Calculations with r2SCAN in VASP 6.6.1, one candidate at a time, are to find which of 13 crystals that contain indium has an effective hole mass of 0.588 mₑ within 0.080 mₑ. The geometries come from an earlier relaxation with PBEsol. The following table gives, for each candidate, the band gap obtained in earlier calculations.

| candidate | structure | band gap (eV) |
|---|---|---|
| AlGa2In2As3P2 | Cm | 1.1 |
| NbInPb2O6 | P4/mmm | 1.2 |
| ScInCdO4 | R3m | 1.7 |
| AlInO3 | R3c | 3.1 |
| AlInP2 | R3m | 1.7 |
| Sc2AlInN4 | R-3m | 1.8 |
| In6AsP5 | C222 | 1.0 |
| AlGaInP3 | P3m1 | 1.6 |
| AlGaIn2S6 | R3 | 1.6 |
| AlIn2As3 | C222 | 0.9 |
| Y2Al4GaInN8 | C2/m | 1.3 |
| Al3Ga2InAs3P3 | Cm | 1.8 |
| Sc2InBN4 | Cm | 1.2 |

Since earlier results for crystals that contain indium mostly pair a larger band gap with a larger effective hole mass, the search is steered accordingly.

Starting with In6AsP5, the result is 0.152 mₑ.

This result is too low, so a crystal with a larger band gap is taken next: Y2Al4GaInN8, with a band gap of 1.3 eV. It gives 0.547 mₑ.

The result meets the target of 0.588 mₑ within the tolerance, so this is the crystal sought.